Out of 9 films with (100) faces that contain phosphorus, one with a surface energy of 0.93 J/m² is sought, within 0.01 J/m². Each candidate is calculated in turn with PET-MAD-S 1.6+D3(BJ) in UPET 0.3.1. The table below gives the mean nearest-neighbour distance of every candidate, taken from earlier calculations.

\begin{tabular}{lrrr}
\hline
candidate & crystal structure & film & mean nearest-neighbour distance (Å) \\
\hline
Al2GaP3(100) & I-4m2 & 7.7 Å & 2.327 \\
AlGa2P3(100) & I-4m2 & 5.8 Å & 2.326 \\
Ga3As2P(100) & Pmn2\_1 & 5.9 Å & 2.381 \\
In3As2P(100) & I-4m2 & 8.5 Å & 2.572 \\
Al2BAsP2(100) & I-4m2 & 7.3 Å & 2.179 \\
BaZnPF(100) & P4/nmm & 8.3 Å & 2.453 \\
Al2GaAs2P(100) & Imm2 & 8.0 Å & 2.368 \\
Al5As3P2(100) & I-4m2 & 7.9 Å & 2.378 \\
GaRu2P(100) & P2\_1 & 9.4 Å & 2.322 \\
\hline
\end{tabular}

Among films with (100) faces that contain phosphorus, a larger mean nearest-neighbour distance mostly goes with a lower surface energy, according to earlier results. The search uses this as a guide. The first candidate is GaRu2P(100). Its surface energy comes out as 2.64 J/m². Since the value is too high, In3As2P(100) is chosen next for its larger mean nearest-neighbour distance, 2.572 Å. It gives 0.73 J/m². The value lies below the target, so the next candidate needs a smaller mean nearest-neighbour distance. BaZnPF(100), with 2.453 Å, gives 0.87 J/m². By a linear estimate from the last two results, the target lies near a mean nearest-neighbour distance of 2.402 Å. The closest candidate left is Ga3As2P(100) (2.381 Å). It gives 0.93 J/m². This crystal meets the target, which ends the search after four runs.